At which biaxial strain in the (0001) plane the in-plane stress of SiGe15 (P3m1) reaches 2.962 GPa, within 0.300 GPa, is determined below by a series of GFN1-xTB calculations in tblite. The available runs are restricted to the settings -2.4, -1.2, +1.2 and +2.4 %.

Starting at -2.4 %, the calculation returns -3.676 GPa. It is known that more stretching needs more tensile stress. With the present value too low, the appropriate next setting is +1.2 %, and it gives 1.612 GPa. A straight line through the last two runs reaches the target at about +2.1 %. The nearest available setting is +2.4 %, which gives 3.026 GPa. This meets the target within the tolerance, and the search is concluded.